A worked example: screening crystals of space group I4/mcm by electron mean free path at 300 K

Our goal is a crystal with an electron mean free path at 300 K of 10.4 nm, within 0.5 nm, chosen from 11 crystals of space group I4/mcm. The calculations use PBEsol in the unnamed plane-wave code, and we run them for one candidate at a time.

Here are the candidates together with their Drude plasma energies, taken from earlier calculations.

```
candidate  Drude plasma energy (eV)
CuIr2                          3.99
Hf2Ge                          3.80
In2Ni                          6.45
Au2Sn                          6.46
Ta2Si                          3.37
In2Co                          5.36
TaSb2                          4.35
Zr2Ga                          4.01
Na2Au                          5.88
In2Ag                          8.14
Al2Cu                          8.75
```

Earlier results for crystals of space group I4/mcm show that those with a higher Drude plasma energy mostly have a longer electron mean free path at 300 K as well. We can use this to guide our choice among the candidates.

We begin the search with Ta2Si. The result is 5.3 nm. Since the value is too low, a crystal with a higher Drude plasma energy is chosen next. This is TaSb2, with 4.35 eV, and it gives 4.3 nm. The result for TaSb2 does not follow the rule of thumb and moves away from the target. So we should not rely on the Drude plasma energy alone. The search continues. Since the value is too low, a crystal with a higher Drude plasma energy is chosen next. This is In2Co, with 5.36 eV, and it gives 10.7 nm. This lies close enough to 10.4 nm, so the search ends with this crystal after three runs.